# Finding the strain along [100] under uniaxial stress that gives MgZnGeO4 (Imma) the wanted density

The question here is which strain along [100] under uniaxial stress gives MgZnGeO4 (Imma) a density of 4.94 g/cm³, within 0.01 g/cm³, and we settled it with MACE-MPA-0 calculations in MACE. The available runs are restricted to -2, -1, 0, +1 and +2 %, and intermediate settings were not computed.

Starting at +2 %, we obtain 4.84 g/cm³. The value so far is too low, and since stretching a crystal usually lowers its density, the next run moved to 0 %, which gave 4.89 g/cm³. By a linear estimate from the last two results the target lies near −2.0 %, so the next run was at −2 %, the closest available, giving 4.94 g/cm³. This lies within the tolerance around the target of 4.94 g/cm³, so the search ends after three runs.